Selecting from crystals that contain phosphorus by minimum direct gap

Among 11 crystals that contain phosphorus, we look for one with a minimum direct gap of 0.34 eV within 0.04 eV. PBEsol calculations in GPAW 26.7.0 handle one candidate after the other.

We already know the mean atomic mass of every candidate, as the following table shows.

```
candidate,mean atomic mass (u)
Na2BiPO6 (R-3),38.2
RuAsP (Pmn2_1),69.0
CsAgP2S6 (Imm2),49.5
Al2InP3 (Cm),43.6
Mg2PCl (P-6m2),28.8
Rb5PCl2 (P4/mmm),66.2
Ca2ScPO6 (I4/m),25.2
ZnP2 (Pna2_1),42.4
Ba4BiPSe (I4mm),124.0
Al4Sb3P (P-43m),63.0
Ba3Pb3P4S16 (C2/m),64.2
```

Among crystals that contain phosphorus, a higher mean atomic mass mostly goes with a smaller minimum direct gap, according to earlier results. The search uses this to pick candidates.

The search begins with Al2InP3, which gives 1.72 eV.

The result exceeds the target. We pick Rb5PCl2, with a higher mean atomic mass of 66.2 u, and obtain 0.77 eV.

The last two results, joined by a straight line, point to a mean atomic mass of about 76.4 u. Of the candidates left, RuAsP lies closest with 69.0 u. It gives 0.84 eV.

Contrary to the rule of thumb, RuAsP moves the result away from the target, so the mean atomic mass does not tell the whole story. To bring the value down, the next candidate is Ba4BiPSe, with a higher mean atomic mass of 124.0 u. It gives 0.34 eV.

This is the crystal the search looks for, so the search stops.